For CoSO4 (Cmcm), the pressure is varied until the calculated lattice parameter c equals 6.376 Å within 0.010 Å. All runs use PET-OMat-S in UPET. Only the following settings can be evaluated: 0, 1.5, 3 and 4.5 GPa.

An initial run is made at 0 GPa and gives 6.575 Å. The value so far is too high. Since pressure usually shortens the lattice parameters, the next run uses 1.5 GPa, which gives 6.498 Å. Using a linear estimate from the last two runs, the target lies at about 3.9 GPa. The nearest available setting, 4.5 GPa, gives 6.370 Å. This satisfies the tolerance, and the search is concluded.